**Controlling the lattice parameter a of Sc (hcp) through the pressure**

We searched for the pressure that brought the lattice parameter a of Sc (hcp) to 3.24 Å, within 0.01 Å, using PBEsol calculations performed with Quantum ESPRESSO. The grid of settings comprised 0, 2, 4 and 6 GPa only.

The first run, at 0 GPa, gave 3.28 Å.
The result was too high. It is known that pressure usually shortens the lattice parameters. The search therefore moved to 4 GPa, and this run gave 3.21 Å.
The straight line through the previous two runs crossed the target at about 2.3 GPa. At 2 GPa, the setting nearest to this, the value was 3.24 Å.
This agreed with the target of 3.24 Å within the tolerance, and no more runs were needed after three runs.